Picking a crystal from the crystals that contain titanium by its maximum zone-centre phonon frequency without LO shift

I want to find which of 14 crystals that contain titanium has a maximum zone-centre phonon frequency without LO shift of 679 cm⁻¹, within 20 cm⁻¹. I calculate the maximum zone-centre phonon frequency without LO shift for one candidate at a time with PET-OMat-S in UPET 0.3.1.

Here is the mean nearest-neighbour distance of each candidate, as known from earlier work:

| candidate | structure | mean nearest-neighbour distance (Å) |
|---|---|---|
| TiCr4C5 | R-3m | 2.046 |
| TiCdN2 | P3m1 | 2.106 |
| Ba2ZrTiO6 | Fm-3m | 2.203 |
| TiNi | CsCl type | 2.602 |
| TiWN | Pmn2_1 | 2.084 |
| TiRuO3 | R3c | 1.995 |
| HfTi2Ni2Si3 | Pm | 2.392 |
| Ti2TaIrO8 | Pmmm | 1.983 |
| LaTi2PbO6 | R32 | 2.110 |
| TiNbWN3 | Imm2 | 2.122 |
| Ti3Co2Pt2Si | Pm | 2.409 |
| TiTaNb2Rh4 | Amm2 | 2.672 |
| TiCoRuW | P4mm | 2.587 |
| TiTa2VSi4 | P2/m | 2.502 |

From what I have seen before for crystals that contain titanium, the maximum zone-centre phonon frequency without LO shift tends to fall as the mean nearest-neighbour distance rises. I pick candidates on that basis.

First run: TiTaNb2Rh4, with a maximum zone-centre phonon frequency without LO shift of 249 cm⁻¹.

That is too low, so next is a crystal with a smaller mean nearest-neighbour distance: TiNbWN3, at 2.122 Å. It gives 601 cm⁻¹.

The last two results point, along a straight line, to a mean nearest-neighbour distance near 2.000 Å. I ran TiRuO3, whose mean nearest-neighbour distance is 1.995 Å, and got 617 cm⁻¹.

To bring the value up I chose Ti2TaIrO8, whose mean nearest-neighbour distance of 1.983 Å is smaller. Its result is 754 cm⁻¹.

I am closing this search without a match. Going by the results so far and the rule I used to pick candidates, the crystal I want should have a mean nearest-neighbour distance between 1.983 Å and 1.995 Å, but none of the untried candidates falls in that range. The closest I got, after four runs, was 617 cm⁻¹, for TiRuO3.